On the dependence of the mean nearest-neighbour distance of GaSb (zinc blende) on biaxial strain in the (001) plane

The question taken up next concerns GaSb (zinc blende): which biaxial strain in the (001) plane gives it a mean nearest-neighbour distance of 2.677 Å, to within 0.002 Å? It is settled by calculations with r2SCAN in the unnamed code. Calculations are available at -2, -1, 0, +1 and +2 % and at no other settings.

Starting at 0 % gives a value of 2.655 Å.

It is known that stretching a crystal usually moves its atoms apart. Given a value that is too low, the search turns to +1 %, where the result is 2.665 Å.

According to a straight line through the two most recent results, the target lies at about +2.2 %. Since the nearest setting available is +2 %, the next run is made there and gives 2.676 Å.

The target of 2.677 Å is thereby met within the tolerance, after three runs in all.